We want the density of CoNi2Cu2 (R3m) to come to 9.50 g/cm³, give or take 0.03 g/cm³, by changing the pressure. Each run is a calculation with PET-OMat-S in UPET. Only the following settings are available for runs: 0, 5, 10 and 15 GPa.

A first calculation at 15 GPa yields 9.72 g/cm³. The value so far is too high. Since pressure raises the density, the next setting should be 10 GPa. The run at 10 GPa gives 9.50 g/cm³. Since this is within the tolerance, the search is finished after two runs.